Calculations with r2SCAN in VASP 6.6.1 were made, one candidate at a time, to find which of 14 crystals of space group P3m1 that contain phosphorus had a minimum optical phonon frequency of 58 cm⁻¹ within 3 cm⁻¹.

Values of the mean nearest-neighbour distance from earlier calculations are given below for all candidates.

| candidate | mean nearest-neighbour distance (Å) |
|---|---|
| In4SbAs2P | 2.64 |
| B2PN | 1.70 |
| Ga2PN | 2.07 |
| Al3P2N | 2.13 |
| Al2GaP3 | 2.37 |
| Al2GaInP4 | 2.39 |
| Ga2InAsP2 | 2.42 |
| Al2GaSbP2 | 2.41 |
| AlGaInP3 | 2.39 |
| Al2AsP | 2.40 |
| In3SbAsP | 2.64 |
| Al6Sb3As2P | 2.51 |
| Al3AsP2 | 2.38 |
| In4Sb2AsP | 2.68 |

Among crystals of space group P3m1 that contain phosphorus, earlier results had shown that the minimum optical phonon frequency was mostly lower where the mean nearest-neighbour distance was larger. The candidates were picked with this in mind.

The search began with In4Sb2AsP, which gave 29 cm⁻¹.

Too low, so the search moved to a smaller mean nearest-neighbour distance, choosing Al6Sb3As2P at 2.51 Å. It gave 39 cm⁻¹.

A linear estimate from the last two results pointed to a mean nearest-neighbour distance of about 2.19 Å. The nearest remaining candidate was Al3P2N (2.13 Å), which gave 100 cm⁻¹.

This was too high, so a crystal with a larger mean nearest-neighbour distance came next: Al2GaP3, whose mean nearest-neighbour distance was 2.37 Å. It gave 87 cm⁻¹.

Since the value exceeded the target, Ga2InAsP2, with its larger mean nearest-neighbour distance of 2.42 Å, was taken next, giving 51 cm⁻¹.

The result was too low. Next came Al2GaInP4, with a smaller mean nearest-neighbour distance of 2.39 Å, which gave 58 cm⁻¹.

This one fell within the tolerance and was taken as the result of the search for 58 cm⁻¹.